Task: among 11 crystals of space group P2_1/m, find one with a transverse speed of sound of 2.524 km/s ± 0.070 km/s. Each candidate is calculated separately with PET-OMAD-S in UPET 0.3.1. Earlier calculations give the following volumes per atom for the candidates.

```
candidate  volume per atom (Å³)
Zr2SiGe                   17.80
YSc2N3                    12.19
ScGaInN3                  11.06
Si2SnN4                   12.35
Zr2TaNbN4                 11.03
Pt2SiGe                   15.52
Nb4CN                     13.59
Hf3CN2                    11.66
TaNb                      17.62
Al2AsP                    22.36
YInN2                     13.48
```

The volume per atom serves as a guide here, since earlier results for crystals of space group P2_1/m show that a larger volume per atom mostly comes with a lower transverse speed of sound. We start with Hf3CN2 and obtain 3.491 km/s. The result is above the target. We move to a larger volume per atom and take Pt2SiGe (15.52 Å³), which gives 2.083 km/s. The linear estimate is a volume per atom of about 14.31 Å³. Of the remaining candidates, Nb4CN comes closest with 13.59 Å³, and it gives 2.823 km/s. The search stops here. To reach the target of 2.524 km/s, the crystal should have a volume per atom between 13.59 Å³ and 15.52 Å³. No untried candidate lies in this window. The nearest value came from Nb4CN: 2.823 km/s.